The question here is which of 9 crystals of space group F-43m has a maximum zone-centre phonon frequency without LO shift of 823.4 cm⁻¹, within 20.0 cm⁻¹. The maximum zone-centre phonon frequency without LO shift is calculated with PET-OMAD-S in UPET 0.3.1, for one candidate at a time. Each candidate's mean atomic mass is known beforehand, as the following table shows.

```
candidate  mean atomic mass (u)
ZrAl2Ru                    61.6
Si7PbC8                    31.2
TaCuW2                    153.0
Li2CuSn                    49.0
In5AgSe8                   93.8
NbWMo2                    117.2
HfSi5N8                    30.8
Au8S                      178.6
AlAgRuW                   104.9
```

Earlier results for crystals of space group F-43m show that those with a higher mean atomic mass mostly have a lower maximum zone-centre phonon frequency without LO shift. This guides the choice among the candidates. A first calculation, for AlAgRuW, gives 268.6 cm⁻¹. Since the result falls short of the target, we turn to a lower mean atomic mass and take HfSi5N8, with 30.8 u, which gives 1059.2 cm⁻¹. A straight line through the last two results puts the target at a mean atomic mass of about 52.9 u. Of the candidates left, Li2CuSn comes nearest, with 49.0 u, and it gives 380.5 cm⁻¹. Joining the last two results by a straight line suggests a mean atomic mass of about 37.1 u for the target. Among the crystals not yet calculated, Si7PbC8, with 31.2 u, lies nearest, and its result is 814.8 cm⁻¹. With this value inside the tolerance, the crystal in question has been found.